I looked for the biaxial strain in the (001) plane that brings the volume per atom of AlInAs2 (P-4m2) to 25.35 Å³, within 0.04 Å³, using PBEsol in GPAW 26.7.0 and trying one setting after another. The settings open to us are -1.2, 0, +1.2 and +2.4 %, and no other values can be run.

The first run, at +2.4 %, gave 25.84 Å³. The value so far was too high, and since stretching a crystal usually gives it more volume, the next setting had to lie on the side that corrects this. I chose +1.2 %, which gave 25.60 Å³.

A linear estimate from the last two runs gives roughly −0.1 %, and since 0 % is the nearest available setting, I ran that and obtained 25.33 Å³. Since this lies within the tolerance, the search was complete after three runs.